### Finding the pressure that gives ZrO2 (fluorite) a target band gap

For ZrO2 (fluorite), which pressure brings the band gap to 3.435 eV, within 0.007 eV? Each trial is an LDA calculation in CP2K. The available settings are 0, 4, 8, 12 and 16 GPa. There are no runs at any other setting.

We start at 0 GPa. That gives 3.330 eV. We started at one end of the settings and landed too low. So the search continues on the only side left, with 8 GPa, giving 3.402 eV. On a straight line through the last two results, the target sits at about 11.7 GPa. At 12 GPa, the nearest setting, we get 3.435 eV. That is within the tolerance, so the search stops here.